### SnC (zinc blende): setting the minimum direct gap by biaxial strain in the (001) plane

At which biaxial strain in the (001) plane does the minimum direct gap of SnC (zinc blende) reach 1.258 eV, within 0.020 eV? Calculations with G0W0@PBE in ABINIT answer this. Prior to these calculations, PBEsol was used to relax the structures. At settings other than -1.5, 0, +1.5 and +3 %, no runs can be done.

A first calculation at +3 % returns 0.835 eV. Too low: that was the outcome of the first run, made at the end of the available range. With the search now confined to one side, 0 % is tried next and gives 1.268 eV.

The target of 1.258 eV is met within the tolerance, and the search is complete after two runs. Exactly 1.258 eV would correspond, by interpolation, to about +0.07 %.